Dependence of the minimum direct gap of NbAlO4 (C2/m) on strain along [010] under uniaxial stress, with a search for a set value

The question addressed here is at which strain along [010] under uniaxial stress the minimum direct gap of NbAlO4 (C2/m) equals 6.34 eV to within 0.01 eV. Calculations with DD-PBE0 in VASP 6.6.1 are used to answer it. The calculations used structures previously relaxed with HSE06. The available runs are restricted to the settings -0.75, 0, +0.75 and +1.5 %.

The first run, at 0 %, gives 6.31 eV. As the value is too low and its dependence on the setting is not yet known, the next run is placed at +1.5 %. It gives 6.26 eV. A linear estimate from the last two runs places the target near -0.90 %. The closest setting available, -0.75 %, yields 6.34 eV. This meets the target within the tolerance, and the search is concluded.